Which of 14 crystals that contain tungsten has a minimum direct gap of 2.20 eV, within 0.04 eV? The minimum direct gap is determined for one candidate at a time with CP2K using PBEsol. All crystals were first relaxed at the rev-vdW-DF2 level, and these structures were then used throughout. The following table records the mean atomic mass, already known for every candidate.

```
candidate   structure  mean atomic mass (u)
WMo3Te5S3          Pm                 100.5
WMo3O12            Pm                  41.5
WS2          P6_3/mmc                  82.7
WMoO4           P-6m2                  57.3
NbReW2S8         Pmm2                  75.3
WMoTe4           C2/m                 131.7
W2Te2SeS         P3m1                 122.3
W2Te3Se          C2/m                 138.2
WMoTe4          P-6m2                 131.7
W2Mo2Te7Se       P3m1                 127.6
WMoTeSe3         P3m1                 107.4
WMoS4           P-6m2                  68.0
WMoTe4           Pmma                 131.7
VReW2S8          Imm2                  71.8
```

Earlier results for crystals that contain tungsten point to a common trend: where the mean atomic mass is higher, the minimum direct gap is mostly smaller. This relation guided the choice of candidates. The first candidate is WS2, whose minimum direct gap comes out as 1.80 eV. Too low a result leads next to WMoO4, whose mean atomic mass of 57.3 u is lower, and the calculation gives 1.32 eV. With WMoO4 the search moves away from the target, which indicates that the mean atomic mass alone does not decide the outcome. As the result falls short of the target, the search turns to a crystal with a lower mean atomic mass, namely WMo3O12 (41.5 u), and obtains 2.18 eV. As this result meets the target within the tolerance, this crystal is the one being looked for, and the search was complete after three runs.